A transverse speed of sound of 1.94 km/s is wanted, within 0.03 km/s. The candidates are 8 crystals that contain lutetium. Each is calculated in turn, with PET-OMAD-S in UPET.

For each candidate, the mean atomic mass is known in advance. The values are as follows.

```
candidate    structure  mean atomic mass (u)
LuInN2            P3m1                 79.45
RbLuTe2           R-3m                128.91
LuBS3             R-3c                 56.39
LuTi3N4          Pm-3m                 46.82
Lu4Sb2AsP         P2/m                131.16
LuPd2Sn        Heusler                126.63
Lu3TlC           Pm-3m                148.26
LaLu4Sc3S12         Pm                 67.92
```

It has been found for crystals that contain lutetium that, where the mean atomic mass is higher, the transverse speed of sound is mostly lower. This guides the search.

The search begins with RbLuTe2. It gives 1.58 km/s. The result is too low. A lower mean atomic mass is therefore sought. LuPd2Sn is chosen (126.63 u), and it gives 1.64 km/s. Too low a value is found. Next comes LuInN2, whose mean atomic mass is lower, at 79.45 u. The result is 2.22 km/s. The search ends without a match. From the results so far and the search rule, the wanted crystal should have a mean atomic mass between 79.45 u and 126.63 u. No untried candidate falls in this range. The closest result was obtained for LuInN2, at 2.22 km/s.